# Selecting one of the crystals of space group P4/nmm that contain nitrogen by its basal-plane Drude plasma energy

The search looks among 8 crystals of space group P4/nmm that contain nitrogen for one with a basal-plane Drude plasma energy of 6.37 eV, to within 0.07 eV. Candidates are calculated one after the other with r2SCAN in the unnamed plane-wave code. The table below lists the volume per atom of every candidate, taken from earlier calculations.

```
candidate  volume per atom (Å³)
HfNbN                     14.05
TaNbN                     13.09
CaGaN                     15.86
RuWN                      11.50
ZrTaN                     14.46
TaRuN                     11.94
TiTaN                     12.59
RuMoN                     11.43
```

Among crystals of space group P4/nmm that contain nitrogen, a larger volume per atom has mostly gone with a lower basal-plane Drude plasma energy in earlier results, and the search uses this as a guide.

1. First, CaGaN is calculated. Its basal-plane Drude plasma energy is 4.98 eV.
2. Too low, so TaNbN is tried next, with a smaller volume per atom of 13.09 Å³. Its result is 6.40 eV.

Since the value is within the tolerance, this crystal is the answer, and no further crystals need to be checked.